### Finding the biaxial strain in the (0001) plane that gives Al4NiPt3 (R3) the density I want

The aim is to locate the biaxial strain in the (0001) plane for which the density of Al4NiPt3 (R3) comes to 11.36 g/cm³ within 0.01 g/cm³, using LDA in VASP. Only -0.5, 0, +0.5 and +1 % are available as settings for the runs.

The search begins at 0 %, which gives 11.42 g/cm³.

At this point the result is too high. We know that stretching a crystal usually lowers its density, so the search moves to +0.5 %, and that run gives 11.36 g/cm³. That meets the target within the tolerance, so we can stop here.